Finding the biaxial strain in the (11-20) plane that gives CoNiPd (P3m1) a target mean nearest-neighbour distance

This section determines the biaxial strain in the (11-20) plane for which CoNiPd (P3m1) attains a mean nearest-neighbour distance of 2.5217 Å, to within 0.0010 Å, using MACE-MPA-0 calculations in MACE. The calculations are possible at the settings -3, -1.5, 0, +1.5 and +3 % and at no others.

The initial run is made at 0 % and gives 2.5133 Å. Stretching a crystal usually moves its atoms apart, as is known from physics. With the current value too low, this fixes the side on which the next setting lies, and +3 % was therefore run. Its result was 2.5210 Å. This is within the tolerance, and the search ends here after two runs.